Question: which of these 16 crystals of space group Immm reaches a formation energy of -0.54 eV/atom, within 0.08 eV/atom? I answer it by calculating candidates one by one with PBE+U in VASP.

From earlier calculations, the candidates have the following volumes per atom.

```
candidate    volume per atom (Å³)
MnAgF5                       15.0
EuTb2Zn11                    18.6
EuAl6Fe6                     14.4
PrEu2Al7Ga4                  20.7
Mn6SnO8                      15.4
GdMg4Zn2Al6                  19.8
SmEu2Mg4Al7                  22.9
GdHo2Ga9Ni2                  17.8
Ca3Mn2O5                     13.2
Gd3AuB4                      17.0
Gd3Zn8Rh3                    18.2
Gd4Tb8Co5Bi                  25.2
SrCr4CdO8                    13.6
NdMn5Cu2O12                  10.5
GdAl6Fe6                     14.2
Gd4Ho8Co5Bi                  24.7
```

In earlier results for crystals of space group Immm, the formation energy is mostly higher when the volume per atom is larger. This tells me which candidate to try. The first candidate is GdMg4Zn2Al6. Its formation energy is -0.04 eV/atom. The value is too high, so the next candidate is GdHo2Ga9Ni2, with a smaller volume per atom of 17.8 Å³. It yields -0.56 eV/atom. The result is within the tolerance, so this is the crystal I wanted.